Reaching a set lattice parameter b in YAlInN3 (Imm2) by adjusting the pressure

For YAlInN3 (Imm2), the pressure is varied until the lattice parameter b reaches 4.62 Å within 0.01 Å. Each run is an r2SCAN calculation in VASP. The data set covers 0, 4, 8 and 16 GPa and no intermediate settings.

First, at 0 GPa: 4.69 Å.

The value so far is too high. Since pressure usually shortens the lattice parameters, the next run uses 8 GPa, which gives 4.62 Å. With the target of 4.62 Å met within the tolerance, the search ends.